HfO2 (P4_2/nmc): biaxial strain in the (001) plane needed for a given band gap

The biaxial strain in the (001) plane is sought at which the band gap of HfO2 (P4_2/nmc) comes to 6.502 eV, to within 0.003 eV. Runs use G0W0@LDA with ABINIT. Before these calculations, all structures had been relaxed with PBEsol. The entries for this crystal cover -3.6, -2.4, -1.2 and 0 % and no other settings.

First run: -2.4 %, giving 6.458 eV. The value lies below the target, and a probe at -3.6 % follows to find the direction. It returns 6.415 eV. The last two results, joined by a straight line, point to about -1.2 %. At -1.2 %, the nearest setting, the result is 6.493 eV. Since the last step fell short in the right direction, the search moves on to 0 %. The result is 6.500 eV. The result meets the target of 6.502 eV within the tolerance. The search is complete.